The aim is to find the biaxial strain in the (110) plane giving SrTiO3 (cubic perovskite) a volume per atom of 12.263 Å³, accurate to 0.030 Å³. Each run is a rigid-ion Morse calculation in LAMMPS 22 Jul 2025. The set of possible runs is fixed: -1, 0, +1 and +2 %.

The first run, at 0 %, gives 12.072 Å³.

So far the result is too low, and we know that stretching a crystal usually gives it more volume. That points to +1 % as the next setting. It gives 12.242 Å³.

That is within the tolerance, and the search is complete.